**Tuning the mean nearest-neighbour distance of CsCdF3 (cubic perovskite) by shear strain between [001] and [110]**

Target: a mean nearest-neighbour distance of 2.470 Å ± 0.001 Å for CsCdF3 (cubic perovskite). Parameter varied: shear strain between [001] and [110]. Method: SevenNet-0, SevenNet 0.13.0. The protocol allows calculations at 0, +1.2, +2.4 and +3.6 % and at no intermediate or further settings.

Run 1, at 0 %, gives 2.473 Å. The first run used an end setting of the range and its result was too high, so only settings on one side remain. The next is +2.4 %, which gives 2.468 Å. Estimate (straight line through the last two runs): about +1.4 %. Next run at +1.2 %, nearest available. Result: 2.470 Å. That lies within the tolerance, and no further runs are needed.